At what strain along [010] under uniaxial stress is the transverse strain of HfO2 (Pca2_1) equal to 0.21 %, within 0.05 %? PET-MAD-S 1.6+D3(BJ) calculations in UPET 0.3.1 give the answer. The available settings are -1.6, -0.8, +0.8 and +1.6 %, and no others can be run.

The first run, at -1.6 %, gives 0.46 %.

-0.8 % comes next, because a crystal that is stretched in one direction usually shrinks across it and the value so far is too high. It gives 0.23 %. That result is close enough to 0.21 %. The search stops after two runs.